### The surface energy of films that contain lead and the search for a target value

We look among 13 films that contain lead for one with a surface energy of 0.42 J/m², within 0.04 J/m². The surface energy is calculated with r2SCAN+rVV10 in the unnamed plane-wave code, one candidate after another.

We begin from the mean nearest-neighbour distance of the candidates, taken from earlier calculations and given in the table that follows.

| candidate | crystal structure | film | mean nearest-neighbour distance (Å) |
|---|---|---|---|
| PbO2(010) | Pbcn | 11.9 Å | 2.113 |
| RbPb2AsBr2(11-20) | P-6m2 | 4.3 Å | 2.957 |
| SiGe2Pb3C6(10-10) | P31m | 15.6 Å | 1.990 |
| Ti3Pb2O8(110) | C2/m | 10.6 Å | 1.938 |
| CdPbSeS(11-20) | R3m | 8.3 Å | 2.602 |
| PbS(110) | rock salt | 14.6 Å | 2.855 |
| SnPb2Te2Se(10-10) | P-3m1 | 15.7 Å | 2.995 |
| Pb3SeS2(010) | Immm | 6.0 Å | 2.701 |
| Si2Pb3C(100) | I-4m2 | 4.1 Å | 2.422 |
| PbSe(110) | rock salt | 13.2 Å | 2.878 |
| Ca2PbO4(010) | Pbam | 19.8 Å | 2.205 |
| MoPbO4(001) | I4_1/a | 6.2 Å | 1.886 |
| Si3PbC4(11-20) | P3m1 | 6.5 Å | 1.802 |

For films that contain lead, earlier results indicate that the surface energy is mostly lower where the mean nearest-neighbour distance is larger. The choice of candidates follows this trend.

We begin with Si2Pb3C(100), whose surface energy comes out at 0.70 J/m².

To bring the value down, the next candidate is Pb3SeS2(010), with a larger mean nearest-neighbour distance, namely 2.701 Å. Its result is 0.27 J/m².

If the value changed linearly with the mean nearest-neighbour distance, the target would lie at about 2.604 Å. Of the candidates still open, CdPbSeS(11-20) (2.602 Å) is the closest, and it gives 0.41 J/m².

This is close enough to the target of 0.42 J/m², so this is the crystal we set out to find.